Finding the pressure that gives LaAlO3 (cubic perovskite) a chosen band gap

The question for LaAlO3 (cubic perovskite) is at which pressure its band gap reaches 4.535 eV, within 0.006 eV. We answer it with G0W0@PBE calculations in ABINIT. The crystal structures used here had been relaxed beforehand with PBE. We cannot choose the setting freely, because runs are possible only at 0, 3, 6, 9 and 12 GPa.

The first run, at 9 GPa, gives 4.630 eV. Too high, then. To learn which way to go, a second run is made at 6 GPa, and it gives 4.595 eV.

From a straight line through the two latest points, the target should lie near 0.9 GPa. The closest setting available, 0 GPa, yields 4.535 eV. This result is close enough to the target of 4.535 eV, and the search stops after three runs.